To locate the pressure giving a minimum direct gap of 3.55 eV (within 0.01 eV) for SrCaZrHfO6 (F-43m), a series of PBEsol calculations was run in VASP. The grid of settings comprised 0, 3, 6 and 12 GPa only.

Starting at 0 GPa, we obtained 3.45 eV. The starting run was made at the end of the available range, and its value was too low. Only settings on one side were left, and 6 GPa was tried next. It gave 3.51 eV. According to a linear estimate based on the last two runs, the target lay at about 10.0 GPa. The next run was therefore made at 12 GPa, giving 3.55 eV. This was within the tolerance, and the search ended.